For NiSi2 (fluorite), the biaxial strain in the (001) plane is sought at which the strain normal to the plane equals −2.37 % within 0.30 %. All runs use SevenNet-l3i5 in SevenNet 0.13.0. The data cover the settings -1.5, -0.75, +0.75 and +1.5 % and no others.

The search begins at −1.5 %, with a result of 2.77 %. It is known that a crystal that is stretched in a plane usually gets thinner across it. With the current value too high, the next run uses −0.75 % and yields 1.35 %.

On a straight line through the previous two results the target falls at about +1.21 %. Running at +1.5 %, the nearest setting, gives −2.43 %. That result meets the target of −2.37 % within the tolerance, so no further runs are needed.